On the transverse speed of sound of crystals that contain tungsten and the search for a target value

To identify which of 11 crystals that contain tungsten has a transverse speed of sound of 3.08 km/s within 0.07 km/s, we compute the transverse speed of sound of individual candidates sequentially with LDA in the unnamed plane-wave code.

Previously calculated values of the volume per atom are available for all candidates and are reported in the table that follows.

| candidate | structure | volume per atom (Å³) |
|---|---|---|
| WSiGe | Cmmm | 13.878 |
| W3Mo5N8 | Pmm2 | 9.707 |
| WGe2 | I4/mmm | 14.613 |
| W2MoSn6 | C222 | 18.733 |
| WO3 | ReO3 type | 13.463 |
| Ta2WN3 | R32 | 10.232 |
| HfWN2 | P-6m2 | 10.567 |
| WSiGe | Cmme | 13.879 |
| WMo2Sn6 | C222 | 18.718 |
| WMoO4 | Cmmm | 10.651 |
| WSi2 | I4/mmm | 13.142 |

The choice of the next candidate is informed by earlier results for crystals that contain tungsten, in which the transverse speed of sound tends to be lower where the volume per atom is larger.

For the first candidate, WSi2, the calculation yields 4.51 km/s.

The value lies above the target. The next candidate, WMo2Sn6, has a larger volume per atom of 18.718 Å³ and gives 2.77 km/s.

With the result too low, WSiGe (Cmme) is selected for its smaller volume per atom (13.879 Å³). Its calculated value is 3.96 km/s.

With the result too high, WGe2 is selected for its larger volume per atom (14.613 Å³). Its calculated value is 3.48 km/s.

We report a negative outcome for this search. The available results, together with the rule used to guide it, place the volume per atom of the wanted crystal between 14.613 Å³ and 18.718 Å³. No candidate that remains untested falls in this window. Among the crystals evaluated, WMo2Sn6 came closest, with 2.77 km/s.